# BaPI (Cc): setting the density by biaxial strain in the (100) plane

For BaPI (Cc), runs with PBEsol in GPAW search for the biaxial strain in the (100) plane that brings the density to 4.70 g/cm³, within 0.01 g/cm³. Runs are possible only at -2.4, -1.2, 0, +1.2 and +2.4 %.

First run: -1.2 %, giving 4.75 g/cm³. Next is +1.2 %, chosen because stretching a crystal usually lowers its density and the value so far is too high. It gives 4.66 g/cm³. Drawing a straight line through the last two points puts the target near +0.1 %, so 0 % comes next and gives 4.70 g/cm³. Target reached: 0 % gives 4.70 g/cm³, close enough to 4.70 g/cm³, after three runs in all.